Runs with PBEsol in ABINIT are used to find the pressure at which Sr2TiSnO6 (Fm-3m) reaches a volume per atom of 11.64 Å³. A deviation of up to 0.05 Å³ is accepted. The runs are limited to 0, 5, 10 and 15 GPa.

First run: at 0 GPa, the value is 12.56 Å³.

So far the result is too high. Since pressure lowers the volume per atom, the next run uses 5 GPa. The result is 12.22 Å³.

Drawing a straight line through the last two results gives about 13.5 GPa. The nearest setting we can use is 15 GPa. There the value is 11.66 Å³.

This result meets the target. The search stops after three runs.